# Which of the crystals of space group Cmmm has the density of states near the Fermi level we want?

The search here runs through 13 crystals of space group Cmmm, looking for a density of states near the Fermi level of 0.882 states/eV per atom within 0.030 states/eV per atom. Each candidate is calculated in turn with PBE+D3(BJ), using VASP 6.6.1.

Previous calculations supply the volume per atom for all of the candidates, collected here.

| candidate | volume per atom (Å³) |
|---|---|
| OsI2Cl2 | 25.769 |
| Co3Ni2Si3Ge2 | 11.925 |
| Ni2Ru3Si3Ge2 | 12.445 |
| CuBiH4 | 10.966 |
| NbSbH8 | 9.170 |
| GaAuH4 | 10.861 |
| ScAuH4 | 9.197 |
| AlAuH4 | 10.175 |
| CdHgH2F2 | 14.425 |
| Ni2Pt3Si3Ge2 | 14.540 |
| InAuH4 | 11.720 |
| GaAuBr4 | 27.893 |
| OsI2Br2 | 28.498 |

For crystals of space group Cmmm, earlier calculations suggest that the density of states near the Fermi level is mostly higher when the volume per atom is larger. The choice of candidates follows that trend.

The first candidate is NbSbH8, and its density of states near the Fermi level comes out as 0.289 states/eV per atom.

Since the value is below the target, OsI2Cl2 follows, its volume per atom of 25.769 Å³ being larger. It returns 0.867 states/eV per atom.

That matches the target of 0.882 states/eV per atom, so this crystal is the one sought.